Among 12 crystals of two elements, I am looking for one with a density of 10.0 g/cm³, within 0.3 g/cm³. I calculate the density one candidate at a time with vdW-DF-cx in SIESTA 5.4.2.

The mean atomic mass of each candidate is already known and is listed below.

| candidate | structure | mean atomic mass (u) |
|---|---|---|
| HfCl4 | P2/c | 64.1 |
| GaSe | R3m | 74.3 |
| HfSi2 | Cmcm | 78.2 |
| GeO2 | P6_422 | 34.9 |
| YHg | CsCl type | 144.7 |
| WO3 | ReO3 type | 58.0 |
| ZrOs | CsCl type | 140.7 |
| Fe3Pd | Cu3Au type | 68.5 |
| InS | C2/m | 73.4 |
| Ga3Au | Pm-3n | 101.5 |
| CuO | P4_2/mmc | 39.8 |
| GaRu | CsCl type | 85.4 |

I used a trend from earlier results for crystals of two elements. Those with a higher mean atomic mass mostly also have a higher density.

The first candidate is InS, with a density of 5.4 g/cm³. The value is below the target. I therefore chose YHg, with its higher mean atomic mass of 144.7 u, and got 9.9 g/cm³. With this result, I have found the crystal I was looking for, after two runs.